For Ir (fcc), the shear strain between [110] and [001] is sought at which the mean nearest-neighbour distance equals 2.637 Å within a tolerance of 0.002 Å. The calculations use SCAN in VASP. At settings other than 0, +1.5, +3 and +4.5 %, no runs could be done.

The first run, at 0 %, gives 2.678 Å. At the outermost setting the first result exceeds the target. The remaining candidates all lie on one side of it, so +3 % follows, with the result 2.650 Å. By a linear estimate based on the last two runs, the target lies at about +4.4 %. The next run is therefore at +4.5 %, with the result 2.636 Å. This result is close enough to the target of 2.637 Å, so the search stops here, after three runs in total.